Here's the question. We have 12 crystals of space group Cc. Which one has a band gap of 3.05 eV, within 0.10 eV? We calculate the band gap with r2SCAN+rVV10 in VASP, one candidate at a time. Before these runs, the structures had already been relaxed, using r2SCAN. First, the mean atomic mass. We already have it for all of them:

| candidate | mean atomic mass (u) |
|---|---|
| ZnInSiN3 | 42 |
| Ca2MgSe3 | 57 |
| MgZn3O4 | 36 |
| Mg2SiGeO6 | 25 |
| YZnSiN3 | 37 |
| PNO | 20 |
| AsNO | 35 |
| AlGaS3 | 39 |
| AlGaInAs3 | 73 |
| Nb2AsP | 73 |
| SbNO | 51 |
| Si2Ge3Sn | 65 |

Earlier results on crystals of space group Cc tell us something. Mean atomic masses and band gaps mostly move in opposite directions there. A higher mean atomic mass points to a smaller band gap. That guides the search. We start with MgZn3O4. Its band gap comes out at 1.78 eV. The value is too low, so we move to a lower mean atomic mass. We take PNO (20 u) and get 5.77 eV. Put a straight line through the last two results. It puts the target at a mean atomic mass of about 31 u. Of those left, AsNO comes closest, at 35 u. It gives 3.05 eV. So this is the crystal we were looking for.